## Screening of crystals that contain vanadium by maximum zone-centre phonon frequency without LO shift

Among 11 crystals that contain vanadium, a crystal with a maximum zone-centre phonon frequency without LO shift of 658 cm⁻¹, to within 20 cm⁻¹, was sought. Candidates were calculated one after another with PET-OMat-S, using UPET 0.3.1.

Earlier calculations had already provided the mean nearest-neighbour distance for each candidate, as shown below.

| candidate | mean nearest-neighbour distance (Å) |
|---|---|
| TiVHg (I4mm) | 2.7820 |
| HfVGa4 (Pmmm) | 2.6218 |
| VPt2Si (P2_1/m) | 2.4627 |
| VMoN2 (R-3m) | 2.0974 |
| TaVP2 (P4/mmm) | 2.4936 |
| V3Zn3Ga2N2 (P-4m2) | 2.1858 |
| Ta3VB4 (Pm) | 2.1115 |
| TiVSi4 (Amm2) | 2.4792 |
| K2NbVO6 (P4/mmm) | 2.1111 |
| VCo6Si3Ge3 (P6mm) | 2.3783 |
| VGe2B (R3m) | 2.2914 |

For crystals that contain vanadium, previous results indicated that the mean nearest-neighbour distance and the maximum zone-centre phonon frequency without LO shift mostly moved in opposite directions, those with a larger mean nearest-neighbour distance having a lower maximum zone-centre phonon frequency without LO shift. This informed the selection.

1. The first candidate was TiVSi4, whose maximum zone-centre phonon frequency without LO shift came out as 455 cm⁻¹.
2. The value lay below the target, so the search moved to a smaller mean nearest-neighbour distance. For V3Zn3Ga2N2, with 2.1858 Å, the calculation gave 649 cm⁻¹.

The crystal that met the target was V3Zn3Ga2N2, with 649 cm⁻¹, found after two runs.